The task is to find which of 10 films that contain silicon has an ionisation energy of 8.7 eV, within 0.2 eV. For this, the ionisation energy of one candidate after another is calculated with LAK, using VASP 6.6.1. The crystal structures used here had been relaxed beforehand with a different method, r2SCAN.

The table below gives the band gap for each candidate, as obtained in earlier calculations.

```json
[
  {"candidate": "SrGaSiH(11-20)", "crystal structure": "P3m1", "film": "8.3 Å", "band gap (eV)": 0.8},
  {"candidate": "BSi2As(110)", "crystal structure": "I-42d", "film": "3.6 Å", "band gap (eV)": 0.4},
  {"candidate": "Si5Ge(100)", "crystal structure": "Imm2", "film": "3.9 Å, H-capped", "band gap (eV)": 2.6},
  {"candidate": "BeSiAs2(110)", "crystal structure": "I-42d", "film": "7.5 Å", "band gap (eV)": 0.9},
  {"candidate": "SiGeO4(010)", "crystal structure": "Pc", "film": "21.2 Å", "band gap (eV)": 3.5},
  {"candidate": "Si2Ge3Sn(010)", "crystal structure": "Imm2", "film": "18.2 Å, H-capped", "band gap (eV)": 1.0},
  {"candidate": "SiO2(0001)", "crystal structure": "P3_221", "film": "10.9 Å", "band gap (eV)": 4.4},
  {"candidate": "MgSiN2(010)", "crystal structure": "Pna2_1", "film": "16.2 Å", "band gap (eV)": 3.6},
  {"candidate": "SnSiO4(100)", "crystal structure": "P-42_1m", "film": "9.1 Å", "band gap (eV)": 2.8},
  {"candidate": "Si2GeC(110)", "crystal structure": "I-42d", "film": "3.5 Å", "band gap (eV)": 0.9}
]
```

Earlier results for films that contain silicon show that those with a larger band gap mostly have a higher ionisation energy. This is used to guide the choice of the next candidate.

First, SnSiO4(100) is calculated, and a value of 7.8 eV is found. The result lies below the target. For this reason MgSiN2(010) is taken next, as its band gap is larger (3.6 eV). A value of 5.7 eV is obtained. The result for MgSiN2(010) has moved away from the target, against the rule of thumb. So band gap is not all that counts, and the search is continued. A larger band gap should bring the value up, so SiO2(0001) is chosen, with 4.4 eV. Its result is 8.7 eV. The target, 8.7 eV, is met within the tolerance, so the search ends with this crystal after three runs.